A crystal with a chosen band gap among crystals that contain gallium

We look for a crystal among 9 crystals that contain gallium with a band gap of 4.766 eV. A result within 0.100 eV counts. Each candidate is calculated on its own with rSCAN in VASP. The crystal structures were relaxed with r2SCAN before these calculations. For each candidate, the mean atomic mass is known in advance. The values are listed here.

```
candidate          mean atomic mass (u)
GaAgO2 (R-3m)                     52.40
GaAuBrN (R3m)                     90.15
Al2Ga2InN5 (R3m)                  37.83
AlGaO3 (R3c)                      28.94
Zn2GaCuSe4 (R3m)                  72.49
ScGaO3 (P6_3/mmc)                 32.54
AlGa3Sb4 (P3m1)                   90.40
GaAuIN (R3m)                     101.90
GaMo3 (Pm-3n)                     89.39
```

For crystals that contain gallium, earlier results show that the mean atomic mass and the band gap mostly move in opposite ways. So a higher mean atomic mass points to a smaller band gap. I chose candidates with this in mind. Our first candidate is GaAuBrN, with a calculated band gap of 0.000 eV. This is too low. So we pick a crystal with a lower mean atomic mass: ScGaO3, with 32.54 u. It gives 3.453 eV. The value is too low, so the next crystal needs a lower mean atomic mass. We try AlGaO3 (28.94 u) and get 4.717 eV. The value is close enough to 4.766 eV. This crystal is the answer.